The question is at which biaxial strain in the (001) plane the maximum zone-centre phonon frequency without LO shift of Al3InP4 (P-43m) comes to 357.6 cm⁻¹, within 0.5 cm⁻¹. The runs use GFN1-xTB in tblite 0.8.0. Calculations can be done at -0.5, 0, +0.5 and +1 % and at no other setting.

The first run, at 0 %, gives 360.4 cm⁻¹. The result lies above the target. A second run at +0.5 % is needed to find the direction. It gives 357.6 cm⁻¹. This lies within the tolerance. The search is complete after two runs.